**Search over share of Zn replaced by Cd for a set lattice parameter c of HgZnTe2 (Cm)**

The question is which share of Zn replaced by Cd brings the lattice parameter c of HgZnTe2 (Cm) to 7.528 Å, within 0.010 Å. Calculations with r2SCAN in VASP answer it. The available settings are 0, 33.3, 66.7 and 100 %. No others can be run.

First setting: 0 %. Result: 7.356 Å.

The first setting lay at the edge of the range. The resulting value was too low. The search could only continue in one direction. It continued with 66.7 %. The value there is 7.528 Å.

This matches the target within the tolerance. The search ends here.